The search looks for the biaxial strain in the (111) plane that brings the density of Li2O (antifluorite) to 1.972 g/cm³ within 0.005 g/cm³, using rigid-ion Morse calculations in LAMMPS. Each run must use one of the following settings: -2, -1, 0, +1 and +2 %.

Run 1 at 0 %: 2.008 g/cm³. The value is too high, and stretching a crystal usually lowers its density. The next setting is therefore +2 %, with a result of 1.959 g/cm³. The linear estimate from the last two runs is about +1.5 %. The next run uses the nearest available setting, +1 %, and gives 1.983 g/cm³. Neither of the neighbouring settings +1 % and +2 % gives a result within the tolerance, although 1.972 g/cm³ lies between their results. The nearer result is that of +1 %, 1.983 g/cm³. The target would be reached at about +1.5 % on a straight line between them.